# Screening films with (11-20) faces for a target surface energy

MACE-MPA-0 calculations in MACE, one candidate at a time, are used to find which of 9 films with (11-20) faces reaches a surface energy of 0.336 J/m² within 0.050 J/m². From earlier calculations, the candidates have the following mean nearest-neighbour distances:

| candidate | crystal structure | film | mean nearest-neighbour distance (Å) |
|---|---|---|---|
| In5Sb3AsP(11-20) | R3m | 6.7 Å | 2.688 |
| CoAgAs4(11-20) | R-3m | 8.4 Å | 2.455 |
| GaInSbP(11-20) | R3m | 8.4 Å | 2.527 |
| ScInN2(11-20) | R-3m | 8.1 Å | 2.191 |
| Mg3ZnO4(11-20) | P3m1 | 4.9 Å | 1.931 |
| Ga5SbAs2P2(11-20) | R3m | 8.1 Å | 2.418 |
| MnZn4Se5(11-20) | R3m | 6.1 Å | 2.441 |
| Ti3NbCN3(11-20) | R3m | 4.5 Å | 2.060 |
| CoPdSeO(11-20) | R3m | 4.8 Å | 2.065 |

Among films with (11-20) faces, a larger mean nearest-neighbour distance has mostly gone with a lower surface energy in earlier results, and this guides the search.

The calculation begins with GaInSbP(11-20) and yields 0.260 J/m². The result falls short of the target. Next is CoAgAs4(11-20), with a smaller mean nearest-neighbour distance of 2.455 Å, which yields 0.357 J/m². CoAgAs4(11-20) satisfies the target of 0.336 J/m², giving 0.357 J/m².